Among 14 films that contain sodium, we looked for one with an ionisation energy of 4.70 eV, within 0.20 eV. The ionisation energy was calculated with r2SCAN in VASP, candidate by candidate. Earlier work had computed the mean nearest-neighbour distance for all candidates. The values follow.

\begin{tabular}{lrrr}
\hline
candidate & crystal structure & film & mean nearest-neighbour distance (Å) \\
\hline
Na3PN2O6(010) & Imm2 & 5.2 Å & 1.60 \\
NaSbO2(001) & C2/c & 10.9 Å & 2.05 \\
Na3Bi(0001) & P6\_3/mmc & 14.4 Å & 3.15 \\
Na3SbS4(001) & I-43m & 14.2 Å & 2.56 \\
NaZnSb(100) & P4/nmm & 8.8 Å & 2.82 \\
Na2Se(110) & antifluorite & 9.7 Å & 2.87 \\
NaI(110) & rock salt & 11.3 Å & 3.14 \\
NaNiO2(100) & C2/m & 10.1 Å & 1.97 \\
NaMgF3(001) & Pnma & 8.0 Å & 2.00 \\
NaMoO3F(010) & P2\_1/m & 7.4 Å & 1.90 \\
NaAlSi(100) & P4/nmm & 12.3 Å & 2.70 \\
Na4SeS(101) & P4/mmm & 7.7 Å & 2.82 \\
NaInSe2(11-20) & R-3m & 4.0 Å & 2.68 \\
NaLaTe2(10-10) & R-3m & 4.0 Å & 3.02 \\
\hline
\end{tabular}

We relied on a trend seen in films that contain sodium. Where the mean nearest-neighbour distance was larger, the ionisation energy was mostly lower. The next candidate was picked on that basis.

1. A first calculation on Na3PN2O6(010) gave an ionisation energy of 5.38 eV.
2. That was too high. So a crystal with a larger mean nearest-neighbour distance came next: NaMoO3F(010), with 1.90 Å. It gave 8.50 eV.
3. The result for NaMoO3F(010) moved away from the target. This went against the rule of thumb. So mean nearest-neighbour distance was not all that counted. The search went on. Next, NaLaTe2(10-10) was chosen for its larger mean nearest-neighbour distance of 3.02 Å, since the previous value was too high. It yields 4.65 eV.

This was the one. It met the target of 4.70 eV, and the search ended after three runs.